### Finding the strain along [010] under uniaxial stress that gives MgSiAs2O8 (Amm2) a chosen volume per atom

Which strain along [010] under uniaxial stress gives MgSiAs2O8 (Amm2) a volume per atom of 11.23 Å³? The tolerance is 0.01 Å³. Runs with PBEsol in VASP 6.6.1 settle this. Only the settings -2, -1, 0, +1 and +2 % are available for runs.

The search starts at 0 %. The value there is 11.35 Å³. It is known that stretching a crystal usually gives it more volume. The value reached so far is too high. The next run therefore uses -2 %. Its result is 11.23 Å³. This is close enough to the target. No further runs are needed.